**Finding the right pressure for a target volume per atom in AlAgS2 (I-42d)**

Using PBEsol in GPAW, I looked for the pressure at which the volume per atom of AlAgS2 (I-42d) equals 20.49 Å³ to within 0.04 Å³. The settings available to me were limited to 0, 1, 2 and 3 GPa.

I began with 0 GPa, which gives 20.74 Å³. So far the value was too high. It is well established that pressure lowers the volume per atom, so the next setting to try was 1 GPa, and it gave 20.47 Å³. That is close enough to the target of 20.49 Å³, so the search ends after two runs.